Crystals of the Cu3Au type selected by minimum optical phonon frequency

This section identifies which of 11 crystals of the Cu3Au type has a minimum optical phonon frequency of 126.6 cm⁻¹, within 4.0 cm⁻¹. The minimum optical phonon frequency is calculated for one candidate at a time with PBEsol in VASP.

The mean atomic mass of each candidate is already known and is listed below.

\begin{tabular}{lr}
\hline
candidate & mean atomic mass (u) \\
\hline
YPd3 & 102.0 \\
LiFe3 & 43.6 \\
ZnPt3 & 162.7 \\
LiHg3 & 152.2 \\
Al3Rh & 46.0 \\
Mg3Sn & 47.9 \\
VRh3 & 89.9 \\
Zn3In & 77.7 \\
LaGa3 & 87.0 \\
Fe3Au & 91.1 \\
Cu3Ag & 74.6 \\
\hline
\end{tabular}

The choice of candidates rests on a trend seen in earlier results for crystals of the Cu3Au type, where a higher mean atomic mass mostly comes with a lower minimum optical phonon frequency. The first candidate is LiHg3, with a minimum optical phonon frequency of 40.1 cm⁻¹. As the result falls short of the target, the next candidate has a lower mean atomic mass. This is Fe3Au, at 91.1 u, which gives 137.8 cm⁻¹. The last two results, taken on a straight line, point to a mean atomic mass of about 98.1 u. The closest remaining crystal, YPd3 with 102.0 u, gives 128.3 cm⁻¹. With its result inside the tolerance, this crystal is the one sought, and no further candidates are examined.